### Shortest interatomic distance of HfCo7 (P4/mmm) as a function of pressure

At which pressure does the shortest interatomic distance of HfCo7 (P4/mmm) reach 2.351 Å, within 0.001 Å? This is determined by calculations with PBEsol in the unnamed plane-wave code. No settings other than 0, 0.3, 0.7, 1.5, 3 and 5 GPa were considered in the calculations.

A first run is made at 0.3 GPa. It gives 2.364 Å. The next run used 1.5 GPa, which gave 2.361 Å. This setting was chosen on the side indicated by physics, since pressure usually brings the atoms closer together and the preceding value was too high. The target is estimated at about 5.50 GPa by a straight line through the two latest runs. The nearest setting that can be used is 5 GPa, and it gives 2.351 Å. This value lies within the tolerance, so the search was concluded after three runs.